**Finding the pressure at which Li2Cd2AsN (R3m) has a desired mean nearest-neighbour distance**

Calculations with PBEsol in VASP 6.6.1 were used to locate the pressure at which the mean nearest-neighbour distance of Li2Cd2AsN (R3m) came to 2.33 Å, within 0.01 Å. Only the settings 0, 5, 10 and 15 GPa were available for the calculations.

The starting point was 10 GPa, with a result of 2.26 Å.

The value obtained so far was too low. Since pressure usually brings the atoms closer together, the search moved to 0 GPa, which gave 2.34 Å.

The target was met at 0 GPa, with 2.34 Å, after two runs.

Interpolated between the runs, the value of 2.33 Å corresponded to a setting of about 1.25 GPa.